The volume per atom of crystals of space group P-4m2 and the search for a target value

The question is which of 10 crystals of space group P-4m2 reaches a volume per atom of 33.151 Å³, with a tolerance of 0.700 Å³. MACE-MPA-0 calculations in MACE test one candidate at a time.

Known for all candidates is the mean atomic mass, listed here:

| candidate | mean atomic mass (u) |
|---|---|
| Mn3Co3Sn2 | 72.38 |
| SiGeSn2 | 84.53 |
| GaIn3N4 | 58.78 |
| ZrHfSe4 | 97.60 |
| CsZrAuN2 | 89.82 |
| ZnSiP2 | 38.85 |
| HgPbSe2 | 141.43 |
| ZrHf3S8 | 73.60 |
| Zr3GeO8 | 39.52 |
| MgZn2HgTe4 | 108.26 |

Earlier results for crystals of space group P-4m2 link mean atomic mass and volume per atom: where the mean atomic mass is higher, the volume per atom is mostly larger. This rule guides the search. The first candidate is HgPbSe2, and its volume per atom comes out as 36.050 Å³. Since the value is too high, ZrHfSe4 follows, with its lower mean atomic mass of 97.60 u. The result is 24.159 Å³. Too low, so the search moves to a higher mean atomic mass. MgZn2HgTe4, at 108.26 u, gives 32.749 Å³. This crystal meets the target within the tolerance, which ends the search.